### Search for a wanted Young's modulus among crystals of space group R-3

Which of 11 crystals of space group R-3 has a Young's modulus of 56 GPa, within 5 GPa? To answer this, the Young's modulus is calculated with SevenNet-0 in SevenNet for one candidate after another.

The table below lists the volume per atom of every candidate, taken from earlier calculations.

| candidate | volume per atom (Å³) |
|---|---|
| MgHfO3 | 11.7 |
| NbCo10Mo | 11.7 |
| Lu2YAlO6 | 12.6 |
| BaSbO3 | 15.7 |
| In2O3 | 14.1 |
| Hf3Au4 | 19.4 |
| YAlO3 | 11.6 |
| Al2O3 | 9.2 |
| ZrZnO3 | 12.1 |
| Ga2O3 | 10.5 |
| NaPF6 | 13.7 |

Among crystals of space group R-3, a larger volume per atom has mostly gone together with a lower Young's modulus in earlier results, and the search uses this to choose the next candidate. The search begins with Lu2YAlO6. Its Young's modulus is 182 GPa. This is too high, so the next candidate has a larger volume per atom: BaSbO3, whose volume per atom is 15.7 Å³. It gives 132 GPa. Since the value is too high, the next choice is Hf3Au4, with a larger volume per atom of 19.4 Å³. The result is 54 GPa. With this result, the search for a crystal near 56 GPa is complete.